### Which of the films with (010) faces has the wanted electron affinity

Question: which of 11 films with (010) faces has an electron affinity of 4.70 eV, within 0.10 eV? We calculate the electron affinity with PBEsol in VASP, one candidate at a time. The table lists the band gap of every candidate, taken from earlier calculations.

```
candidate        crystal structure    film  band gap (eV)
NiWO4(010)                    P2/c   5.6 Å          0.649
MgSiN2(010)                 Pna2_1   9.7 Å          2.935
GaIn4As4P(010)                Imm2   4.2 Å          0.887
Al5As2P3(010)                 Imm2   9.8 Å          0.880
Cd2SnO4(010)                  Pbam  14.9 Å          0.537
MnSbS2Br(010)                 C2/m   7.6 Å          0.701
Ga3InN4(010)                    Cm   8.2 Å          1.140
LiHC2O2(010)                   P-1  14.1 Å          2.956
AlGa2SbAs2(010)               Imm2   4.1 Å          1.045
Si2CSO(010)                     Cc  12.3 Å          1.990
MgZnO2(010)                   Pmmn   6.4 Å          2.177
```

Earlier results on films with (010) faces link the two properties. Where the band gap is larger, the electron affinity is mostly smaller, and this guides which candidate to try. First candidate: NiWO4(010). Its electron affinity comes out at 6.57 eV. Since that is too high, we pick a crystal with a larger band gap, namely MgZnO2(010) at 2.177 eV. It gives 3.02 eV. Too low. So next a crystal with a smaller band gap: Al5As2P3(010), whose band gap is 0.880 eV. It gives 4.75 eV. This is the crystal that was sought, with a value matching 4.70 eV.